The search for a given surface energy among films with (001) faces

Among 13 films with (001) faces, one with a surface energy of 0.89 J/m² within 0.09 J/m² is sought. Candidates are calculated one after the other with PBE using GPAW. Values of the mean nearest-neighbour distance, obtained in earlier calculations, are available for all candidates and are given below.

| candidate | crystal structure | film | mean nearest-neighbour distance (Å) |
|---|---|---|---|
| Co2SiGe(001) | P2_1 | 13.6 Å | 2.3159 |
| NbW2Si6(001) | C2/m | 13.5 Å | 2.5663 |
| Au2Pd(001) | I4/mmm | 11.8 Å | 2.8365 |
| NiGe(001) | Pnma | 5.8 Å | 2.3501 |
| Co2MoB4(001) | Immm | 12.4 Å | 1.9358 |
| TiSi2(001) | Cmcm | 3.6 Å | 2.4570 |
| CsI3(001) | Pnma | 15.7 Å | 3.1958 |
| NbPS(001) | Immm | 6.0 Å | 2.4523 |
| HfC(001) | rock salt | 14.0 Å | 2.2840 |
| PbTe(001) | rock salt | 6.6 Å | 3.0257 |
| Fe(001) | fcc | 5.2 Å | 2.4714 |
| Al2Ga(001) | Immm | 17.4 Å | 2.8482 |
| HfN(001) | rock salt | 4.5 Å | 2.2539 |

The choice of candidates draws on earlier results for films with (001) faces, which indicate that a larger mean nearest-neighbour distance mostly goes together with a lower surface energy.

The calculation for HfN(001), taken first, gives 1.50 J/m².

Since the result exceeds the target, the next candidate is chosen with a larger mean nearest-neighbour distance. This is NbW2Si6(001), with a mean nearest-neighbour distance of 2.5663 Å, and its calculation yields 2.51 J/m².

The result for NbW2Si6(001) moved away from the target, contrary to the rule of thumb, which shows that the mean nearest-neighbour distance is not the only factor. To lower the result, a candidate with a larger mean nearest-neighbour distance is selected, namely CsI3(001) (3.1958 Å). It yields 0.05 J/m².

Drawing a straight line through the two most recent results, the target corresponds to a mean nearest-neighbour distance of roughly 2.9808 Å. Among the candidates left, PbTe(001), with 3.0257 Å, lies closest, and its calculation gives 0.11 J/m².

Since the result falls short of the target, the next candidate is chosen with a smaller mean nearest-neighbour distance. This is Au2Pd(001), with a mean nearest-neighbour distance of 2.8365 Å, and its calculation yields 0.92 J/m².

With this result, the crystal sought has been found, the target of 0.89 J/m² having been met after five runs.